Selection by mean nearest-neighbour distance within a set of crystals of space group Cm

We sought to identify which of 11 crystals of space group Cm has a mean nearest-neighbour distance of 2.095 Å, to within 0.040 Å, by calculating the mean nearest-neighbour distance of one candidate at a time with SevenNet-0+D3(BJ) in SevenNet.

Below, the candidates are listed together with their previously known mean atomic mass.

| candidate | mean atomic mass (u) |
|---|---|
| Sn3Se4S2 | 81.8 |
| Bi2Sb2Se3S3 | 99.5 |
| BaSrTi2O6 | 41.7 |
| AlIn2PN2 | 52.6 |
| ScB7N8 | 14.5 |
| Al2Ga2SbAs3 | 67.5 |
| Sc2SiGeO7 | 27.5 |
| Al2GaTl3TeSe5 | 104.9 |
| Nb2O5 | 38.0 |
| Y2SiGeO7 | 35.5 |
| La2SiGeO7 | 44.6 |

Among crystals of space group Cm, earlier results show that a higher mean atomic mass generally goes with a larger mean nearest-neighbour distance. This trend guided the choice of candidates. The initial candidate was Al2GaTl3TeSe5, whose mean nearest-neighbour distance came out at 2.510 Å. The result lies above the target. The next candidate, Sn3Se4S2, has a lower mean atomic mass (81.8 u) and gave 2.657 Å. The calculation for Sn3Se4S2 moved the result in the wrong direction, showing that other factors besides the mean atomic mass play a part. The search went on. Since the value was too high, BaSrTi2O6 was calculated next, its mean atomic mass of 41.7 u being lower. The result was 2.077 Å. This crystal thus satisfies the target of 2.095 Å and concludes the search.